## Which of the crystals of space group P3m1 has the desired maximum zone-centre phonon frequency without LO shift?

The aim was to find, among 16 crystals of space group P3m1, a crystal whose maximum zone-centre phonon frequency without LO shift is 378.3 cm⁻¹ to within 30.0 cm⁻¹. Each candidate was calculated separately using PET-MAD-S 1.6 in UPET.

Earlier calculations provide the mean nearest-neighbour distance for every candidate, as shown in the following table.

```
candidate   mean nearest-neighbour distance (Å)
Si5PbC6                                    1.91
InB5Sb4As2                                 2.22
AuPdSnSb                                   2.76
HfTiTaN3                                   2.18
TaWSi                                      2.58
SiPbP2                                     2.36
NbSi2Ge2C                                  2.18
In3SbP2                                    2.59
Ge2Sn9C                                    2.63
HgPb5Te3S3                                 2.85
Si4GeSn                                    2.41
Sc4AlBN6                                   1.91
Na2AuBr2Cl                                 2.86
AlGa2InSb4                                 2.68
GeSiC2                                     1.92
Li2ICl                                     2.46
```

Among crystals of space group P3m1, a larger mean nearest-neighbour distance has generally gone together with a lower maximum zone-centre phonon frequency without LO shift in earlier results. The selection here is guided accordingly.

Starting with Si5PbC6, the result is 900.4 cm⁻¹. That is too high, so the next candidate should have a larger mean nearest-neighbour distance: Li2ICl, at 2.46 Å. It gave 389.6 cm⁻¹. This is close enough: Li2ICl gives 389.6 cm⁻¹, so no further candidates were calculated.